Which pressure gives MgZnTe2 (R3m) a minimum direct gap of 1.966 eV, within 0.006 eV? We address this with r2SCAN calculations in VASP 6.6.1. Before computing these properties, we relaxed each structure with PBEsol. Calculations are available only at 0, 0.5, 1 and 1.5 GPa.

The initial setting is 0 GPa. It yields 1.923 eV.

A value that is too low results from the first, extreme setting. Only the settings on one side stay in play. 0.5 GPa follows and gives 1.963 eV. This agrees with the target within the tolerance, and the search ends.